Screening of crystals of space group Fd-3m for a target shear modulus

Among 10 crystals of space group Fd-3m, the one with a shear modulus of 33.37 GPa, within 2.00 GPa, is sought. The shear modulus is calculated for one candidate at a time with PET-OMAD-S in UPET.

The following table lists the volume per atom of the candidates as determined in earlier calculations.

| candidate | volume per atom (Å³) |
|---|---|
| Ge3As4 | 22.10 |
| Ge3N4 | 9.94 |
| Pb2SeS | 27.05 |
| HfS2 | 22.10 |
| LiAl | 15.76 |
| TaW | 16.51 |
| Ge3P4 | 18.99 |
| Ni3O4 | 9.19 |
| Tl2BrCl | 33.36 |
| NbW | 16.50 |

Earlier results for crystals of space group Fd-3m show that those with a larger volume per atom mostly have a lower shear modulus. This was used to guide the choice of candidates.

The calculation for Tl2BrCl, chosen as the first candidate, gives 7.03 GPa.

As the value falls short of the target, a candidate with a smaller volume per atom is chosen, namely Pb2SeS (27.05 Å³), which yields 24.47 GPa.

This result is too low, so a crystal with a smaller volume per atom is taken next: Ge3As4, with a volume per atom of 22.10 Å³. It gives 13.02 GPa.

For Ge3As4, the deviation from the target increased rather than decreased, indicating that the volume per atom does not fully account for the result. The search proceeds nonetheless. Since the value is too low, the search moves to a smaller volume per atom. For Ge3P4, with 18.99 Å³, 21.49 GPa is obtained.

Assuming a linear relation between the last two points, the target corresponds to a volume per atom of roughly 14.63 Å³. Among the candidates left, LiAl is closest at 15.76 Å³, and it yields 32.25 GPa.

This is within the tolerance of the target, 33.37 GPa, and this crystal is therefore identified as the one sought. The search ended after five runs.